**Finding the share of Si replaced by Ge that gives Si5SnN8 (Pm) a chosen Debye temperature**

We want the share of Si replaced by Ge that brings the Debye temperature of Si5SnN8 (Pm) to 528.92 K. A deviation of up to 5.00 K is accepted. The runs use PET-OMAD-S+D3(BJ), in UPET 0.3.1. Calculations can be run at 40, 60, 80 and 100 %, and at no other setting.

The first run is at 40 %. It gives 576.68 K. The first setting was the outermost one available. Its value was too high. So the remaining choices all lie on one side. We try 60 % next and obtain 544.48 K. Closer, but not there yet. Going further, to 80 %, gives 526.44 K. That is close enough to 528.92 K. The search stops after three runs. To hit 528.92 K exactly, one would need about 77.3 %, by interpolation between the runs.